Here is how I looked for the strain along [001] under uniaxial stress that brings the volume per atom of Sc2Al3GaN6 (Cm) to 12.180 Å³, within 0.007 Å³. All runs used SevenNet-l3i5 in SevenNet. The setup allows runs at -1, 0, +1 and +2 %, but not at any other setting.

Starting at 0 %, the calculation gave 12.077 Å³. With the current value too low, and given that stretching a crystal usually gives it more volume, the sensible next step was +2 %. It produced 12.175 Å³. This lands close enough to the target of 12.180 Å³, and the search ended after two runs.